## Search among crystals that contain sulfur for a target density

This search goes through 10 crystals that contain sulfur to find a density of 4.850 g/cm³ within 0.100 g/cm³. The calculations use PET-OMat-S+D3(BJ) in UPET, one candidate at a time.

The table gives the known mean atomic mass for every candidate.

```
candidate,mean atomic mass (u)
SiS2 (CdI2 type),30.74
Mg6ZnS7 (R-3m),31.12
GaSb3Te2SeS3 (Cm),86.54
Zn10TeSe3S6 (P1),60.53
Cd7Se2S5 (R3m),78.94
Au2WS4 (P-42m),100.86
Ga3SeS2 (C2/m),58.71
Sn3Se5S (P31m),87.01
HfSnSe2S2 (Pm),86.54
ZrHfS6 (Pm),57.76
```

The choice of candidates is guided by earlier results for crystals that contain sulfur. In these, the density is mostly higher when the mean atomic mass is higher.

1. Candidate 1 is Mg6ZnS7. Its density is 3.050 g/cm³.
2. Too low a result calls for a higher mean atomic mass. The candidate Zn10TeSe3S6, at 60.53 u, gives 4.752 g/cm³.

This crystal is the one that was sought. Its value matches the target of 4.850 g/cm³ within the tolerance.